A screen of films that contain silicon by ionisation energy

Which of 8 films that contain silicon has an ionisation energy of 6.824 eV, within 0.080 eV? The ionisation energy was calculated for one candidate at a time with LDA in SIESTA. The geometries were taken from an earlier relaxation performed with PBEsol.

Earlier calculations provide the band gap for every candidate, as given in the following table.

| candidate | crystal structure | film | band gap (eV) |
|---|---|---|---|
| Si2Ge(11-20) | P-3m1 | 3.9 Å, H-capped | 2.029 |
| Si3N4(0001) | P6_3/m | 5.8 Å | 2.272 |
| SiSn(010) | Amm2 | 8.4 Å, H-capped | 1.136 |
| SiGe(11-20) | wurtzite | 5.9 Å, H-capped | 2.143 |
| Si2CN4(100) | Aea2 | 13.8 Å | 3.592 |
| TiSiC2(11-20) | R3m | 7.9 Å | 0.638 |
| Mg2BeSi3N6(110) | – | 10 Å, Be at the surface | 2.648 |
| Si5Sn(010) | Imm2 | 5.9 Å, H-capped | 1.068 |

Within films that contain silicon, the band gap and the ionisation energy have mostly risen together in earlier results, those with a larger band gap having a higher ionisation energy. The next candidate is chosen accordingly. The value obtained for TiSiC2(11-20), the starting candidate, is 4.239 eV. To raise the result, a candidate with a larger band gap is needed. Mg2BeSi3N6(110), at 2.648 eV, gives 6.542 eV. The value lies below the target. Si2CN4(100), whose band gap is larger at 3.592 eV, is therefore calculated next and gives 6.839 eV. This is the crystal that was looked for, and the search concludes after three runs.